This experiment searches 11 crystals of space group R3 for a formation energy of -2.65 eV/atom, allowing 0.10 eV/atom either way. Each candidate is calculated separately with r2SCAN, using the unnamed plane-wave code.

For each candidate, the table lists the volume per atom obtained in earlier calculations.

```
candidate,volume per atom (Å³)
KLiTaNbO6,12.370
Ge3Sn3N8,13.114
Ti3Cu2P6TeO24,12.725
Si11Sn,21.162
Si11C,18.117
ScAlGaInO6,10.573
ZrHf3WMoN6,11.350
Cd6Se5S,28.250
Ge3Sn3As8,25.410
Ga7Sn,19.559
Ge3Sn3P8,22.637
```

Among crystals of space group R3, a larger volume per atom has mostly gone together with a higher formation energy in earlier results. The search uses this as a guide.

1. Candidate 1 is Ge3Sn3As8, giving 0.13 eV/atom.
2. The value is too high, so the search turns to a smaller volume per atom: ZrHf3WMoN6, at 11.350 Å³, gives -1.11 eV/atom.
3. Because the last result exceeds the target, ScAlGaInO6 is taken next for its smaller volume per atom of 10.573 Å³. Its result is -2.70 eV/atom.

The deviation is within the tolerance. The crystal sought has therefore been found after three runs.